Which of the crystals that contain tantalum had the wanted formation energy

Which of 16 crystals that contain tantalum had a formation energy of −0.931 eV/atom, within 0.100 eV/atom? The formation energy was calculated for one candidate at a time with r2SCAN+D3(BJ)-ATM in the unnamed code.

The table gives the mean atomic mass of each candidate, known in advance.

| candidate | mean atomic mass (u) |
|---|---|
| TaAgO3 (R-3c) | 67.4 |
| TaNbSe5 (P1) | 95.5 |
| TaSnS4 (P2/m) | 71.3 |
| TaC (rock salt) | 96.5 |
| LaTaGe2O8 (I-4m2) | 49.4 |
| RbTaO3 (R3m) | 62.9 |
| YTaSi2O8 (I-4m2) | 37.8 |
| TaWTeS3 (P3m1) | 98.1 |
| TaNbO5 (P1) | 50.6 |
| Ba2TaAlO6 (Fm-3m) | 57.9 |
| Ta5Te2 (I4/mmm) | 165.7 |
| Ta2S5 (Cmmm) | 74.6 |
| Ba2TaBiO6 (R-3) | 76.1 |
| Ti2Ta2NbSi5 (R3m) | 69.1 |
| Ba2TaBiO6 (C2/m) | 76.1 |
| TaIrO4 (P2_1/c) | 72.9 |

Earlier results for crystals that contain tantalum showed that those with a higher mean atomic mass mostly had a higher formation energy, and this guided the choice.

The first candidate was Ta2S5, with a formation energy of −0.826 eV/atom. Since the value was above the target, TaSnS4 was tried next, with a lower mean atomic mass of 71.3 u. The result was −0.878 eV/atom. This was the crystal in question, since its value lay within the tolerance of the target.